# Search among crystals of space group Cmcm for a crystal with a set density

It is to be found which of 11 crystals of space group Cmcm reaches a density of 9.02 g/cm³ to within 0.30 g/cm³. For this, PBE calculations in the unnamed plane-wave code are run on one candidate at a time. For all candidates, the mean atomic mass is known in advance. The values are given in the following table.

```
candidate  mean atomic mass (u)
Ru                       101.07
SrTi2O4                   35.34
SnTe                     123.16
Pt                       195.08
Ca                        40.08
Na2GeO2                   30.12
MgC                       18.16
Al6W                      49.39
RuSi4Ge2                  51.24
SiBi2Te5                 135.51
CsAg                     120.39
```

Earlier results for crystals of space group Cmcm show that those with a higher mean atomic mass mostly have a higher density. This trend is used to guide the choice of candidates.

A first calculation was made for SrTi2O4, giving 5.08 g/cm³.

The value is too low. The search moves to a higher mean atomic mass. For Ru, with 101.07 u, the result is 11.16 g/cm³.

That is too high, so the next candidate should have a lower mean atomic mass: RuSi4Ge2, with a mean atomic mass of 51.24 u. It gives 5.19 g/cm³.

At this stage the search is considered complete, with no crystal found. The results so far, read together with the search rule, point to a mean atomic mass between 51.24 u and 101.07 u. No untried candidate is located in that range. Of all the results, the one for Ru came closest, at 11.16 g/cm³. The total effort amounted to three runs.